### Identifying a crystal with a required change in volume per atom among point defects in crystals that contain tungsten

This section describes a search among 12 point defects in crystals that contain tungsten for a change in volume per atom of 0.727 % (tolerance 0.100 %). Candidates were calculated sequentially with PBE+D3(BJ) in the unnamed plane-wave code. The distance to the site's neighbours of each candidate, as known from earlier calculations, is listed in the table below.

| candidate | crystal structure | defect | mean distance to neighbours (Å) |
|---|---|---|---|
| WMo3SeS7 | P3m1 | Cl-doped, cell of 48 atoms | 2.5086 |
| Nb2WMoS8 | Pmm2 | P-doped, cell of 24 atoms | 2.4388 |
| WTeSe | P-6m2 | Bi-doped, cell of 24 atoms | 3.0364 |
| WS2 | P6_3/mmc | 6.25% Br, +2.4% biaxial strain in the (0001) plane | 2.6524 |
| NbW2Se2S4 | Cm | 25% Al | 2.5045 |
| TaWSeS3 | P3m1 | 25% Nb | 2.5120 |
| NbWTe2Se2 | P-6m2 | P-doped, cell of 24 atoms | 2.4426 |
| TaW2MoS8 | Pmm2 | Cl-doped, cell of 24 atoms | 2.4880 |
| NbWTeS3 | P3m1 | Cl-doped, cell of 24 atoms | 2.5135 |
| WMo2SnTe8 | Pm | P-doped, cell of 24 atoms | 2.4549 |
| WMoSeS3 | P3m1 | Fe-doped, cell of 24 atoms | 2.3343 |
| WMo3Se3S5 | Pm | Cl-doped, cell of 24 atoms | 2.5263 |

The choice of the next candidate draws on earlier results for point defects in crystals that contain tungsten, in which a larger distance to the site's neighbours was mostly accompanied by a larger change in volume per atom.

For Bi-doped WTeSe, taken first, the result is 6.202 %. The value lies above the target. The next candidate, Cl-doped WMo3Se3S5, has a smaller distance to the site's neighbours of 2.5263 Å and yields -0.508 %. From the last two results, a linear estimate gives a distance to the site's neighbours of approximately 2.6202 Å. Among the candidates not yet calculated, WS2 with 6.25% Br (2.6524 Å) is nearest, and its value is 0.738 %. This crystal meets the requirement, and no further candidates were examined.